Screening crystals that contain sodium by transverse speed of sound

Among 12 crystals that contain sodium, we want one whose transverse speed of sound is 1.09 km/s, within 0.07 km/s. The transverse speed of sound comes from PET-OMAD-S calculations in UPET 0.3.1, one crystal at a time. Below is the mean atomic mass of each candidate. These values are already known.

| candidate | structure | mean atomic mass (u) |
|---|---|---|
| Na2LiRh3O6 | C2/m | 38.14 |
| Cs3NaI4 | Pm-3m | 116.17 |
| Na3YIn2S6 | C2/m | 48.32 |
| BaNaSi4 | P2/m | 45.44 |
| NaInS2 | R-3m | 50.48 |
| Na2Nb3TeS6 | P-62m | 53.72 |
| Na4BrCl3 | Pm-3m | 34.78 |
| Na4HF3 | Pm-3m | 18.75 |
| NaMg2AlTe4 | I-42m | 76.12 |
| Na4HCl3 | Pm-3m | 24.91 |
| K3NaAg8S6 | Cm | 66.42 |
| NaIO4 | I4_1/a | 35.65 |

We use a trend from earlier results. In crystals that contain sodium, a higher mean atomic mass usually comes with a lower transverse speed of sound.

1. First we calculate NaInS2. Its transverse speed of sound is 2.69 km/s.
2. The value is above the target. So the next crystal should have a higher mean atomic mass. Cs3NaI4 has 116.17 u, and it gives 1.11 km/s.

This is the crystal we were looking for.